Among 12 point defects in crystals that contain sulfur, one with a change in volume per atom of −1.82 % within 0.20 % is sought. The calculations use PBE+D3(BJ) in VASP 6.6.1, one candidate at a time.

Earlier calculations already provide distance to the site's neighbours for all candidates, summarised in this table.

| candidate | crystal structure | defect | mean distance to neighbours (Å) |
|---|---|---|---|
| TiSn2SeS5 | P3m1 | As-doped, cell of 36 atoms | 2.71 |
| NbSbS4 | P-6m2 | 25% W | 2.44 |
| HfSn3Se6S2 | P3m1 | P-doped, cell of 36 atoms | 2.57 |
| GaIn3S4 | P3m1 | 6.25% Cl | 2.72 |
| MoS2 | P6_3/mmc | Bi-doped, +3.6% biaxial strain in the (0001) plane, cell of 24 atoms | 2.86 |
| Sb2Te2S | R3m | Bi-doped, cell of 35 atoms | 3.13 |
| Sn4Se5S3 | Cm | Br-doped, cell of 24 atoms | 2.90 |
| TiSeS | P-6m2 | Br-doped, cell of 24 atoms | 2.63 |
| Hf3Se5S | P3m1 | 20% As | 2.73 |
| Sb2S3 | Pnma | Ti-doped, cell of 40 atoms | 2.51 |
| Al4Se3S | P3m1 | Fe-doped, cell of 32 atoms | 2.38 |
| SnSeS | P3m1 | 25% Sb | 2.76 |

The choice of candidates draws on earlier results for point defects in crystals that contain sulfur, in which those with a larger distance to the site's neighbours mostly show a larger change in volume per atom.

The first candidate is SnSeS with 25% Sb, with a change in volume per atom of 0.53 %.

Too high. Next is Ti-doped Sb2S3, whose distance to the site's neighbours of 2.51 Å is smaller, with a result of −2.84 %.

From the last two results, a straight line points to a distance to the site's neighbours of about 2.59 Å. Closest to that is P-doped HfSn3Se6S2, with 2.57 Å, which gives −1.85 %.

Being within the tolerance, this crystal concludes the search.